## Finding the biaxial strain in the (001) plane that gives ZnCd2SnO4 (Pm) a target mean nearest-neighbour distance

The aim is to find the biaxial strain in the (001) plane that brings the mean nearest-neighbour distance of ZnCd2SnO4 (Pm) to 2.058 Å, with a tolerance of 0.001 Å. Runs were done with PBE+D3(BJ) in VASP. Runs can only be performed at the following settings: -2.4, -1.2, 0, +1.2 and +2.4 %.

The initial run was done at 0 % and yields 2.069 Å. The value so far is too high. Since stretching a crystal usually moves its atoms apart, the next run uses −2.4 %, which gives 2.058 Å. That lies within the tolerance, and no further runs were needed.